The aim of this series of runs is to find the strain along [11-20] under uniaxial stress at which the refractive index at 193 nm of SnS2 (P6_3mc) reaches 1.84, within 0.01. Each run is a rev-vdW-DF2 calculation in VASP. Runs can be carried out at -2, -1, 0, +1 and +2 % and at no other settings.

The initial run is made at 0 % and gives 1.91. This is too high, and a single run does not show which way to move, so a second run is made at +1 %, which gives 1.84. This meets the target of 1.84 within the tolerance, and the search stopped after two runs in total.